Our task is to find the biaxial strain in the (100) plane that brings the density of HfSnS4 (P2/m) to 5.13 g/cm³, within 0.01 g/cm³. Each trial is a calculation with PBE+D3(BJ), run in VASP. Only a fixed set of settings can be run: -1.5, 0, +1.5 and +3 %.

We start at -1.5 %. The result is 5.41 g/cm³. Here the result is too high. Since stretching a crystal usually lowers its density, we can tell where to look rather than guess. The next run uses 0 %, and it yields 5.30 g/cm³. A straight line through the last two runs reaches the target at about +2.3 %. The nearest available setting is +3 %, which gives 5.13 g/cm³. This meets the target of 5.13 g/cm³ within the tolerance. The search took three runs.